I looked for a crystal among 13 crystals that contain tungsten with a density of states near the Fermi level of 0.62 states/eV per atom, give or take 0.03 states/eV per atom. Each candidate was calculated in turn with PBE in FLEUR. Before these calculations, the structures had been relaxed with PBEsol. Known mean atomic mass of the candidates:

| candidate | structure | mean atomic mass (u) |
|---|---|---|
| AlCo2W | Heusler | 82.17 |
| TiRuWC | P6_3mc | 86.20 |
| TaWMoC3 | R3 | 82.80 |
| Ti2WCN2 | P3m1 | 53.27 |
| IrW | Pmma | 188.03 |
| Ti2W2CN | I-4m2 | 81.57 |
| AgWO3 | cubic perovskite | 67.94 |
| TaWMoSi6 | Cm | 69.92 |
| Nb3W5 | R32 | 149.74 |
| NiW2 | fluorite | 142.12 |
| TiWSi4 | F222 | 57.34 |
| NbWMo | Fmm2 | 124.23 |
| TiWN2 | P4/mmm | 64.93 |

Among crystals that contain tungsten, a higher mean atomic mass has mostly gone with a higher density of states near the Fermi level in earlier results, so I let that guide which candidate to try.

I began with AgWO3 and got 0.22 states/eV per atom. Too low. I moved to NiW2, whose mean atomic mass is higher at 142.12 u, and got 1.21 states/eV per atom. Linear estimate: mean atomic mass of about 97.91 u. Nearest candidate left: TiRuWC (86.20 u), result 0.64 states/eV per atom. This is the crystal I was looking for, so the search ends here.